The aim of this part of the work was to locate the share of Zn replaced by Mg for which the electronic permittivity of ZnS (wurtzite) equals 4.164 within a tolerance of 0.090. The calculations were carried out with PBEsol in VASP. Since runs are possible only at 0, 16.7, 50, 83.3 and 100 %, the answer is restricted to these values.

We began at 0 %, where the calculation yields 5.993. With the first run at the edge of the range giving too high a value, the search could continue in one direction only, and the run at 16.7 % then gave 5.638. The straight line defined by the last two results crosses the target at approximately 86 %, so the next run was made at 83.3 %, the nearest available setting. It yields 4.380. A straight line through the last two results reaches the target at about 95 %. The nearest available setting is 100 %, which gives 4.114. The result is thus within the tolerance, and the search concluded after four runs in total.